For Ti (hcp), the minimum optical phonon frequency depends on the biaxial strain in the (0001) plane. The aim is a minimum optical phonon frequency of 121.8 cm⁻¹, within 0.4 cm⁻¹. We calculate it with PET-MAD-S 1.6 in UPET. Runs are possible at -1.6, -0.8, 0, +0.8 and +1.6 %, and at no other setting.

The first run, at 0 %, gives 118.2 cm⁻¹.

The result lies too low. A single run cannot tell us the direction. A second run at -0.8 % gives 120.7 cm⁻¹.

The last step went the right way, but not far enough. The next run is at -1.6 %, further on. It gives 121.7 cm⁻¹.

The target of 121.8 cm⁻¹ is thus met. The search required three runs.